Crystals that contain magnesium: looking for a given elastic constant C12

The task is to find which of 11 crystals that contain magnesium has an elastic constant C12 of 28.01 GPa, within 3.00 GPa. We calculate the elastic constant C12 for one candidate at a time with PBE in VASP.

Here are the volumes per atom of the candidates, all from earlier calculations.

```
candidate          volume per atom (Å³)
MgHfO3 (R-3)                       11.7
MgCd3S4 (P3m1)                     25.3
Mg2PI (P3m1)                       25.6
Mg2Hg2SeS3 (P3m1)                  25.9
CaMg2N2 (P-3m1)                    13.4
Mg2Zn2HgTe5 (R3m)                  32.9
Sr2MgMoO6 (Fm-3m)                  12.7
Mg4PI5 (P-62m)                     35.8
MgCu2N2 (P-3m1)                    10.7
LuMgZn2 (Heusler)                  19.1
Mg7V (Fm-3m)                       21.6
```

Among crystals that contain magnesium, a larger volume per atom mostly goes with a lower elastic constant C12, according to earlier results. That helps us decide which candidate to try.

First we calculate LuMgZn2 and get 47.05 GPa.

We are above the target. The next crystal, MgCd3S4, has a larger volume per atom (25.3 Å³) and gives 45.01 GPa.

The value is above the target, so we go to a larger volume per atom. Mg2Zn2HgTe5, with 32.9 Å³, gives 26.20 GPa.

With this result, the crystal we were after has been found.